**Finding a crystal of a chosen ionisation energy among films that contain oxygen**

Target: an ionisation energy of 5.0 eV, within 0.2 eV, among 10 films that contain oxygen. Each candidate is calculated in turn with PBE+D4 in VASP. Prior to these calculations, all structures had been relaxed with PBEsol. The candidates and their band gap, taken from earlier calculations:

| candidate | crystal structure | film | band gap (eV) |
|---|---|---|---|
| K3Ca3Se2C3O7F3(11-20) | – | 8 Å, Se at the surface | 2.80 |
| Bi2TeO2(101) | I4/mmm | 7.6 Å | 0.98 |
| Au2O3(010) | Fdd2 | 9.6 Å | 0.22 |
| SiO2(0001) | P3_221 | 10.9 Å | 3.78 |
| Bi2O3(010) | P2_1/c | 12.1 Å | 2.16 |
| CO2(001) | P4_12_12 | 5.6 Å | 5.39 |
| KCaCO3F(11-20) | – | 8 Å, O at the surface | 3.92 |
| Bi2SeO2(101) | I4/mmm | 11.1 Å | 1.37 |
| Si2N2O(110) | Cmc2_1 | 9.4 Å | 3.64 |
| K3Ca3C3S2O7F3(11-20) | – | 8 Å, S at the surface | 3.39 |

Among films that contain oxygen, a larger band gap has mostly gone with a higher ionisation energy in earlier results. The choice is guided by this.

Bi2TeO2(101) is calculated first. Its ionisation energy comes out as 4.1 eV. Below target, so the next candidate has a larger band gap: Bi2SeO2(101) at 1.37 eV, giving 4.5 eV. A straight line through the last two points meets the target at a band gap of about 1.86 eV. Bi2O3(010) is taken as nearest, at 2.16 eV, and gives 5.0 eV. The target of 5.0 eV is met by this crystal. The search is complete after three runs.